Adjusting the change in volume per atom of CsLiZnF4 (P4/mmm) by pressure

This section follows a search for the pressure at which the change in volume per atom of CsLiZnF4 (P4/mmm) equals -14.394 % within 0.500 %, using PET-OMAD-S in UPET. Runs exist for 2, 4, 6 and 8 GPa and for no other settings, so the question has to be answered on this grid.

A first calculation at 6 GPa yields -11.915 %. That is too high, and a single run does not show which way to move, so a second run follows at 2 GPa. It gives -5.128 %. The linear estimate from the last two runs is about 7.5 GPa. The nearest available setting is 8 GPa, and there the value is -14.448 %. This result is close enough to the target of -14.394 %, and the search stops after three runs.